# Matching a wanted minimum direct gap within a set of crystals of three elements

Among 11 crystals of three elements, one was sought whose minimum direct gap came to 5.49 eV, to within 0.10 eV. The candidates were calculated one by one with r2SCAN, using VASP 6.6.1. All structures used here had first been relaxed with LDA. The table below lists the mean atomic mass of the candidates, which was known before the search began.

```
candidate,mean atomic mass (u)
Li2LuCl5 (I4/m),45.8
Tl4BrCl3 (Pmmm),125.5
SiGeO4 (P-42_1m),27.5
KGe3P3 (Pmc2_1),50.0
SiGeO4 (Pmn2_1),27.5
LiTaO3 (R-3c),47.2
MgZnO2 (R3m),30.4
MgSnO3 (R-3),38.2
SiGe5N8 (I-4),35.9
BiSeI (Pnma),138.3
RbGaF4 (I-4m2),38.5
```

The selection was guided by earlier results for crystals of three elements, in which the minimum direct gap was mostly smaller where the mean atomic mass was higher. Starting with RbGaF4, the calculation gave 6.48 eV. Too high a value led to KGe3P3, whose mean atomic mass of 50.0 u was higher. The calculation gave 1.67 eV. Too low a value led to Li2LuCl5, whose mean atomic mass of 45.8 u was lower. The calculation gave 5.54 eV. It was thus the crystal that had been looked for, with a result matching the target of 5.49 eV.